Which of 10 crystals that contain gallium attains a Debye temperature of 292.23 K, within a tolerance of 10.00 K? Candidates are calculated in turn, at the PET-OMAD-S level in UPET. The mean atomic mass is already known for every candidate and is listed in the following table.

| candidate | structure | mean atomic mass (u) |
|---|---|---|
| GaInN2 | I-42d | 53.1 |
| Ga3SbP2 | I-4m2 | 65.5 |
| V2Ga | I4/mmm | 57.2 |
| GaInAs2 | P3m1 | 83.6 |
| SrGa2P2 | P6_3/mmc | 57.8 |
| GaIr | CsCl type | 131.0 |
| GaAlSb2 | R-3m | 85.1 |
| Mg2GaIn3O8 | R-3m | 42.2 |
| AlGaSbAs | Pm | 73.3 |
| AlGa3In2Sb6 | P31m | 99.7 |

Which candidate to try is decided with reference to crystals that contain gallium, for which earlier work shows that a higher mean atomic mass is mostly accompanied by a lower Debye temperature. We begin with V2Ga, which gives 421.46 K. The value lies above the target, and AlGa3In2Sb6, whose mean atomic mass of 99.7 u is higher, is tried next. The result is 216.74 K. The two most recent results, taken as lying on a straight line, indicate a mean atomic mass of approximately 84.0 u. GaInAs2, with 83.6 u, is closest to this and yields 261.76 K. Of the candidates not yet calculated, AlGaSbAs, with a mean atomic mass of 73.3 u, lies nearest to the linear estimate of 72.7 u. It gives 293.80 K. As the value lies within the tolerance of the target, this crystal is the one sought, found after four runs.